### Setting the volume per atom of Ti2Mo2CN (I-4m2) through the pressure

For Ti2Mo2CN (I-4m2), the aim is to find the pressure at which the volume per atom becomes 11.889 Å³, within 0.060 Å³. This was done with PBEsol, using GPAW 26.7.0. I should say that runs are possible at 0, 3, 6 and 12 GPa and at nothing in between.

The first run, at 0 GPa, gave 12.377 Å³. The value so far is too high. Since pressure lowers the volume per atom, the next setting belongs on the side that corrects this, so I tried 3 GPa, which gives 12.193 Å³. A linear estimate from the last two runs gives about 8.0 GPa. The next run was therefore at 6 GPa, the nearest available setting, with a result of 12.019 Å³. Since the last step helped but didn't go far enough, I continued to 12 GPa. The result was 11.698 Å³. The search ends without a setting that meets the tolerance. The target of 11.889 Å³ falls between the results for 6 GPa and 12 GPa, which are neighbours among the available settings, yet neither is close enough. The nearer one is 6 GPa, with 12.019 Å³, and a straight line between the two results reaches the target at about 8.4 GPa.

I have collected all of these runs in the table below, kept in the order in which they were made.

```
pressure (GPa),volume per atom (Å³)
0,12.377
3,12.193
6,12.019
12,11.698
```